# Selection among crystals of space group P4/mmm by density

The search covers 12 crystals of space group P4/mmm. Target: a density of 9.87 g/cm³, tolerance 0.40 g/cm³. Each candidate is calculated separately with LDA in VASP. The table below gives the mean atomic mass of every candidate, which is known beforehand.

| candidate | mean atomic mass (u) |
|---|---|
| MnPd | 80.7 |
| CdPt | 153.7 |
| NaScTe2 | 80.8 |
| Zr3Ag | 95.4 |
| AuSb3 | 140.6 |
| BAs | 42.9 |
| YbSn | 145.9 |
| HgPt | 197.8 |
| HfTaN2 | 96.9 |
| ZnPt | 130.2 |
| NbRu | 97.0 |
| LiF | 13.0 |

Among crystals of space group P4/mmm, mean atomic mass and density mostly rise together in earlier results: a higher mean atomic mass goes with a higher density. The search uses this.

1. First run: HfTaN2, giving 15.05 g/cm³.
2. Since the value exceeds the target, BAs is chosen next for its lower mean atomic mass of 42.9 u. Result: 5.75 g/cm³.
3. From a straight line through the two latest results, the target corresponds to a mean atomic mass of about 66.8 u. The next candidate is MnPd, at 80.7 u, with a result of 9.71 g/cm³.

This crystal meets the target of 9.87 g/cm³ within tolerance. The search ends after three runs.